Finding a crystal with a specified effective hole mass among crystals with the rock-salt structure

Among 9 crystals with the rock-salt structure, we seek one with an effective hole mass of 0.48 mₑ within 0.02 mₑ. The calculations use LDA as implemented in GPAW, one candidate at a time.

The table gives the band gap of the candidates, taken from earlier calculations.

| candidate | band gap (eV) |
|---|---|
| CaSe | 1.7 |
| SrSe | 1.9 |
| MgSe | 1.7 |
| MgS | 2.7 |
| BaO | 1.7 |
| SrS | 2.2 |
| PbTe | 0.5 |
| LiCl | 6.5 |
| LiI | 4.3 |

Previous results on crystals with the rock-salt structure indicate that the effective hole mass is mostly larger where the band gap is larger. The search relies on this trend.

The search begins with LiI. Its effective hole mass is 0.70 mₑ. The value lies above the target, so we move to a smaller band gap. MgS has 2.7 eV and gives 0.48 mₑ. This lies within the tolerance, so this crystal is the one looked for.